Among 10 crystals of space group P-43m, a crystal is sought whose elastic constant C44 equals 220.80 GPa, within 1.00 GPa. Each candidate is calculated in turn with PBEsol in SIESTA 5.4.2.

Values of the mean nearest-neighbour distance, taken from earlier calculations, are shown for every candidate in the table.

| candidate | mean nearest-neighbour distance (Å) |
|---|---|
| Cu3PSe4 | 2.373 |
| ZnCd3Te4 | 2.700 |
| ZnCd3S4 | 2.425 |
| Al4SbAs3 | 2.507 |
| Cs4SnS4 | 2.905 |
| Zn3CdTe4 | 2.688 |
| Ge3C5 | 1.779 |
| ZnCd3Se4 | 2.515 |
| Sn3As4 | 2.670 |
| NaLi4Ag3S4 | 2.574 |

Previous results show a trend within crystals of space group P-43m: a larger mean nearest-neighbour distance mostly goes with a lower elastic constant C44. The search uses this to choose.

1. The search starts with Al4SbAs3, whose elastic constant C44 is found to be 46.70 GPa.
2. The value is below the target. Moving to a smaller mean nearest-neighbour distance, the search turns to Ge3C5 (1.779 Å), which gives 221.15 GPa.

That crystal meets the target of 220.80 GPa, and the search stops here.